### Finding the biaxial strain in the (001) plane that gives PtS (P4_2/mmc) the wanted strain normal to the plane

I want to know at which biaxial strain in the (001) plane the strain normal to the plane of PtS (P4_2/mmc) comes to -0.5 %, within 0.1 %. To find out, I run r2SCAN calculations in GPAW. The settings at which I am able to carry out runs are -1.5, -0.75, +0.75 and +1.5 %.

My first run is at -0.75 %. The result is 0.6 %. My result is too high at this point. Since a crystal that is stretched in a plane usually gets thinner across it, the next setting should be +1.5 %. It gives -1.2 %.

Fitting a straight line through the two latest runs, I estimate +0.62 %. At +0.75 %, the closest setting available, the value is -0.6 %. That meets the tolerance, and the search is complete.